Searching crystals of space group P1 for a target Debye temperature

The Debye temperature of 10 crystals of space group P1 is calculated one by one with PET-OMat-S in UPET until one comes within 10 K of 246 K.

The mean atomic mass of each candidate is already known and is listed below.

| candidate | mean atomic mass (u) |
|---|---|
| Al2InB3Sb5As | 74 |
| Zn3CdHg2S6 | 75 |
| MgZnCd2TeS3 | 67 |
| YGa9In2N12 | 46 |
| CsRbSn4Br5Cl5 | 79 |
| In4TeSeS4 | 79 |
| Ba4Sn3PbS8 | 86 |
| TaVMoO8 | 41 |
| Zn5CdW2N8 | 57 |
| CuAg2HgAs2S6 | 69 |

Since earlier results for crystals of space group P1 show that those with a higher mean atomic mass mostly have a lower Debye temperature, the mean atomic mass of each candidate offered a guide to where its Debye temperature would lie.

TaVMoO8 is calculated first. Its Debye temperature is 452 K.

This is too high, so a crystal with a higher mean atomic mass is next: MgZnCd2TeS3, whose mean atomic mass is 67 u. It gives 239 K.

This crystal is the one that was looked for, and the search ends after two runs.